**Selection from crystals that contain hafnium by formation energy**

One candidate at a time, the formation energy of 12 crystals that contain hafnium is calculated with PBE+D3(BJ) in VASP until one comes to -1.262 eV/atom, within 0.020 eV/atom. The volume per atom of each candidate is known from previous calculations:

```
candidate     structure  volume per atom (Å³)
HfI4               P2/c                39.644
ZrHfV2S8           C2/m                18.796
HfSiGe2O8          Pmm2                10.920
HfTiSe4           P-6m2                22.652
Hf3PtS8            P2/m                20.760
Hf3SeS5            P3m1                21.962
HfTaSe2S2            Pm                21.070
ZrHfMo2S8            Pm                19.035
ZrHfTe2SeS           Pm                25.842
ZrHf3Te4Se3S         Cm                26.369
HfSeS             P-6m2                22.669
HfTe3            P2_1/m                27.726
```

For crystals that contain hafnium, previous results link a larger volume per atom to a higher formation energy in most cases, which informs the next choice. Run 1 is HfTiSe4. Its formation energy is -1.059 eV/atom. This is too high, so the next candidate has a smaller volume per atom: ZrHfV2S8, with 18.796 Å³. It gives -1.248 eV/atom. The target value -1.262 eV/atom is met by this crystal, and the search stops.